For Ta2Nb3N5 (C2/m), a density of 11.29 g/cm³ is wanted, with a tolerance of 0.01 g/cm³. The pressure is changed from run to run, and the density is calculated each time with PBEsol in VASP. The choice of settings is limited, since a run can be set up only at 0, 2, 4 and 8 GPa.

To begin with, a calculation is made at 0 GPa. It gives 11.22 g/cm³. So far the result is too low. It is known that pressure raises the density. Accordingly, 4 GPa is tried next, and 11.35 g/cm³ is obtained. A linear estimate from the last two runs puts the target at about 2.2 GPa. Since the nearest setting that can be used is 2 GPa, the next run is made there. It gives 11.29 g/cm³. The value of 11.29 g/cm³ found at 2 GPa lies within the tolerance, so the search is finished after three runs.

A complete list of the runs, in the order in which they were made, is given below.

```
pressure (GPa)  density (g/cm³)
0                         11.22
4                         11.35
2                         11.29
```